# Picking out one of the point defects in crystals that contain palladium by its change in volume per atom

We are looking for a crystal among 14 point defects in crystals that contain palladium whose change in volume per atom is -1.8 % to within 0.1 %. The change in volume per atom is calculated for one candidate after another, using PBE+D3(BJ) in VASP. The table below lists the distance to the site's neighbours for each candidate, taken from earlier calculations.

```
candidate    crystal structure                                                               defect  mean distance to neighbours (Å)
PdS2                      Pbca                                                             12.5% Au                            2.445
PdPtSe4                   P2/m                                            P-doped, cell of 24 atoms                            2.461
PdBi2                   I4/mmm  Sb-doped, −1.2% biaxial strain in the (001) plane, cell of 27 atoms                            3.325
PdPtTe2                    R3m                                            P-doped, cell of 28 atoms                            2.319
TiPd4Te6Se4               P3m1                                                              16.7% I                            2.838
TiPd2Te4Se2               P3m1                                           Cl-doped, cell of 36 atoms                            2.561
Pd3P2S8                  P-3m1                                           Si-doped, cell of 26 atoms                            2.138
PdPtTe2S2                   Pm                                           Br-doped, cell of 24 atoms                            2.599
Ta2PdBr3N3                  Cm                                           Te-doped, cell of 27 atoms                            2.849
PdBr2                     C2/c                                                             4.17% Te                            2.521
ZrPdWS6                     Cm                                           Bi-doped, cell of 27 atoms                            2.959
PdTeSe                    P3m1                                           Br-doped, cell of 36 atoms                            2.706
Ta2PdS6                   C2/m                                           Sb-doped, cell of 27 atoms                            2.942
Ta2PdSe2S4                  Cm                                                             16.7% Hf                            2.635
```

Our choice was guided by earlier results for point defects in crystals that contain palladium, which show that those with a larger distance to the site's neighbours mostly also have a larger change in volume per atom.

First we calculate Br-doped PdTeSe, which gives 0.9 %. The result is above the target. Following the rule of thumb, we turn to a smaller distance to the site's neighbours and try Si-doped Pd3P2S8 (2.138 Å), which gives -2.2 %. The last two results define a straight line, which meets the target at a distance to the site's neighbours of about 2.211 Å. Of the remaining candidates, P-doped PdPtTe2 with 2.319 Å is nearest to this, and it gives -1.8 %. That matches the target of -1.8 %, and so this crystal is the one sought. The search took three runs in total.